**Finding the wanted surface energy among films with (11-20) faces**

We search 11 films with (11-20) faces for a surface energy of 1.20 J/m², with a tolerance of 0.04 J/m². Candidates are calculated one by one using HSE06 in the unnamed code.

Known values of the mean nearest-neighbour distance from earlier calculations are given for all candidates in the table below.

| candidate | crystal structure | film | mean nearest-neighbour distance (Å) |
|---|---|---|---|
| CsIBr2(11-20) | R-3m | 16.1 Å | 2.98 |
| MgTiO3(11-20) | R3c | 10.1 Å | 1.87 |
| BaMg2As2(11-20) | P-3m1 | 13.4 Å | 2.78 |
| ZnInAsTe(11-20) | R3m | 6.4 Å | 2.54 |
| Al2Ga3SbP4(11-20) | R3m | 5.9 Å | 2.37 |
| MgZn2P2(11-20) | P-3m1 | 5.9 Å | 2.45 |
| ZnSe(11-20) | R3m | 8.0 Å | 2.41 |
| ZnTe(11-20) | P6_422 | 5.0 Å | 2.58 |
| SnPb3O6(11-20) | R-3 | 11.9 Å | 2.09 |
| Mg3N2(11-20) | R-3c | 5.4 Å | 2.01 |
| CuScO2(11-20) | R-3m | 4.8 Å | 1.88 |

Earlier results for films with (11-20) faces suggest a rule. Those with a larger mean nearest-neighbour distance mostly show a lower surface energy, and this steers the choice. Starting with ZnTe(11-20), we get 0.34 J/m². Since the value is below the target, the next choice is CuScO2(11-20), whose mean nearest-neighbour distance is smaller at 1.88 Å. The result is 1.21 J/m². This crystal meets the target of 1.20 J/m², and the search stops here.